## Finding the biaxial strain in the (0001) plane that gives La2ScAlO6 (R-3) a target volume per atom

I wanted to find the biaxial strain in the (0001) plane at which the volume per atom of La2ScAlO6 (R-3) reaches 12.14 Å³, within 0.03 Å³, using PET-OMat-S calculations in UPET. In this setup, runs are possible only at -2, -1, 0, +1 and +2 %.

I began with a run at 0 %, which gave 12.31 Å³. So far the result is too high. It is known that stretching a crystal usually gives it more volume. On that basis I continued with -1 %, which gave 12.16 Å³. The result lies within the tolerance of the target, so no further runs are needed.